Question: at what thickness of a film with (11-20) faces does the mean nearest-neighbour distance of CoPd (R-3m) reach 2.4334 Å, within 0.0020 Å? I answered this with PBEsol calculations in Quantum ESPRESSO. The setting can only take the values 5.3, 6.6, 7.9 and 9.2 Å.

I began at 9.2 Å and got 2.4832 Å.

Result of the first run is too high, and it was taken at the outermost setting. The search therefore continues on the only side left, with 7.9 Å, giving 2.4766 Å.

Not far enough yet, so further along at 5.3 Å. Result: 2.4344 Å.

This meets the target within the tolerance. Total: three runs.